# Adjusting biaxial strain in the (001) plane to obtain a given density for MgS (rock salt)

The question taken up next concerns MgS (rock salt): which biaxial strain in the (001) plane gives it a density of 2.590 g/cm³, to within 0.005 g/cm³? It is settled by calculations with MACE-MPA-0 in MACE 0.3.16. Calculations are available at -1.5, -0.75, 0, +0.75 and +1.5 % and at no other settings.

A first calculation is made at +0.75 % and returns 2.614 g/cm³. It is known that stretching a crystal usually lowers its density. Given a value that is too high, the search turns to +1.5 %, where the result is 2.589 g/cm³. This lies within the tolerance of the target, and the search ends after two runs. Between the calculated points, interpolation gives about +1.470 % as the setting for exactly 2.590 g/cm³.